## Screening germanium-doped crystals for a target gap between filled and empty levels

This section reports on a search among 10 germanium-doped crystals for one with a gap between filled and empty levels of 1.23 eV, with a tolerance of 0.05 eV. Each candidate is calculated in turn with r2SCAN+rVV10 in VASP 6.6.1. For each candidate, the distance to the site's neighbours has been determined in earlier calculations. These values are as follows.

| candidate | crystal structure | defect | mean distance to neighbours (Å) |
|---|---|---|---|
| BiSb3Se6 | R3m | Ge-doped, cell of 30 atoms | 2.83 |
| WTe2 | P6_3/mmc | Ge-doped, cell of 24 atoms | 2.49 |
| Bi2SeO5 | Aem2 | Ge-doped, cell of 32 atoms | 1.82 |
| Al3GaO6 | R3 | Ge-doped, cell of 40 atoms | 2.06 |
| Lu4P2S3 | P-6m2 | Ge-doped, cell of 27 atoms | 3.10 |
| Sn2Sb2Te4S | P-3m1 | Ge-doped, cell of 36 atoms | 3.04 |
| HgCN2 | P2_1/c | Ge-doped, cell of 32 atoms | 1.94 |
| Nb6As5P | C2 | Ge-doped, cell of 36 atoms | 2.64 |
| PbO | P4/nmm | Ge-doped, cell of 32 atoms | 2.04 |
| BN | P-6m2 | Ge-doped, cell of 36 atoms | 1.80 |

For germanium-doped crystals, a larger distance to the site's neighbours has mostly been accompanied by a smaller gap between filled and empty levels in earlier results. This relation is used to direct the search. The search started from Ge-doped BiSb3Se6, for which the calculated gap between filled and empty levels is 0.00 eV. The last result is too low, so a crystal with a smaller distance to the site's neighbours was taken next: Ge-doped Bi2SeO5, with a distance to the site's neighbours of 1.82 Å. It gave 1.20 eV. As this agrees with the target of 1.23 eV, the crystal in question is the one sought, found after two runs.